The task was to set the pressure so that AlGaCoPd (P4mm) had a density of 8.68 g/cm³, within 0.02 g/cm³. Calculations with PBEsol in VASP answered it. The available settings were 0, 2, 4, 6 and 8 GPa. No others could be used.

At 0 GPa, the first run gave 8.51 g/cm³. The current value was too low. The next step followed from the fact that pressure raises the density. We chose 2 GPa. It gave 8.60 g/cm³.

Fitting a straight line to the last two points gave about 3.8 GPa. At 4 GPa, the nearest available setting, the value was 8.69 g/cm³. The result was close enough to the target of 8.68 g/cm³. The search ended after three runs.